Among 10 crystals that contain nitrogen, we are looking for one with a density of 2.86 g/cm³, within 0.30 g/cm³. We compute the density for one crystal after another, using PBEsol in VASP. We don't have to calculate the mean atomic mass. It is already known for all candidates:

| candidate | mean atomic mass (u) |
|---|---|
| ZnPb2N2 (I4/mmm) | 101.56 |
| Cu2IrReN6 (R-3) | 58.96 |
| Al6GaAs6N (Cm) | 49.65 |
| YAlN2 (I4_1/amd) | 35.98 |
| TaNbCN (Cm) | 74.97 |
| Mg3BN3 (P4/mmm) | 17.96 |
| HfCrAlN3 (I4mm) | 49.91 |
| Zr4HfV2N7 (Cm) | 53.09 |
| Al3Ga3As2PN3 (P31m) | 42.75 |
| Ta2Mo2CN3 (C2/m) | 75.98 |

Earlier results for crystals that contain nitrogen show that those with a higher mean atomic mass mostly have a higher density, and we use this to guide the choice. We start with Ta2Mo2CN3, and its density comes out as 12.35 g/cm³. The result exceeds the target. The next choice, YAlN2, has a lower mean atomic mass of 35.98 u and gives 5.10 g/cm³. A straight line through the two latest results crosses the target at a mean atomic mass of about 23.62 u. So we pick Mg3BN3, with 17.96 u, and get 2.80 g/cm³. That matches the target of 2.86 g/cm³, and we can stop after three runs.